# Finding a crystal among crystals of space group P6_3/m that has the wanted maximum zone-centre phonon frequency without LO shift

To find a maximum zone-centre phonon frequency without LO shift of 1297.6 cm⁻¹ within 40.0 cm⁻¹ among 9 crystals of space group P6_3/m, we calculated the candidates one at a time with PBEsol in Quantum ESPRESSO.

The table below lists the mean nearest-neighbour distance of each candidate, as found in earlier calculations.

```
candidate  mean nearest-neighbour distance (Å)
Ge3N4                                    1.837
YCl3                                     2.750
InH3O3                                   1.167
SiP2O7                                   1.553
Si3N4                                    1.737
Sn3N4                                    2.030
Ba4Ta2O9                                 2.149
LaCl3                                    2.918
LaBr3                                    3.066
```

Earlier results for crystals of space group P6_3/m show that those with a larger mean nearest-neighbour distance mostly have a lower maximum zone-centre phonon frequency without LO shift. This helps decide which candidate to try next. The first candidate is Sn3N4, with a maximum zone-centre phonon frequency without LO shift of 763.6 cm⁻¹. That is too low, so next comes a crystal with a smaller mean nearest-neighbour distance: Si3N4, at 1.737 Å. It gives 1042.7 cm⁻¹. The last two results, joined by a straight line, point to a mean nearest-neighbour distance near 1.469 Å. Of the remaining crystals, SiP2O7 fits best (1.553 Å). Its result is 1279.4 cm⁻¹. That matches the target of 1297.6 cm⁻¹, so the search ends here.